We want to find the pressure at which BaZrCuO4 (I4mm) has a lattice parameter a of 3.8386 Å, within 0.0030 Å. The runs are done with PBE in SIESTA 5.4.2. Keep in mind that calculations are available only at 0, 2, 4 and 8 GPa, so the answer has to be one of these settings.

A first run at 0 GPa gives 3.8528 Å.

So far the result is too high. Recall that pressure usually shortens the lattice parameters. Following that, we try 2 GPa next and obtain 3.8380 Å.

The target is met within the tolerance, and the search is complete.